Picking one of the crystals of space group I4/mmm that contain molybdenum by its volume per atom

Our task is to find a crystal. It should have a volume per atom of 16.4 Å³, within 0.1 Å³. The candidates are 10 crystals of space group I4/mmm that contain molybdenum, and we calculate them one by one with r2SCAN in the unnamed code. The table below lists the mean atomic mass of every candidate. These values are already known.

| candidate | mean atomic mass (u) |
|---|---|
| Al2Mo | 50.0 |
| TiMoGe | 72.1 |
| MoSi2 | 50.7 |
| W2Mo | 154.5 |
| NbMo2 | 94.9 |
| Ti2MoCN2 | 38.6 |
| TaMo2 | 124.3 |
| MnCoNi4Pt2Mo8 | 94.2 |
| Pd8Mo | 105.3 |
| VMo2 | 80.9 |

We can use earlier results for crystals of space group I4/mmm that contain molybdenum. In these, a higher mean atomic mass usually comes with a larger volume per atom. So the mean atomic mass helps us choose.

Let us begin with MoSi2. Its volume per atom is 13.4 Å³. The result is below what we want. We turn to Pd8Mo, which has a higher mean atomic mass of 105.3 u. Its calculation gives 14.9 Å³. The target is higher than this. We move to a crystal with a higher mean atomic mass. That is TaMo2, at 124.3 u. The result is 16.3 Å³. This is the crystal we were looking for. The search stops here.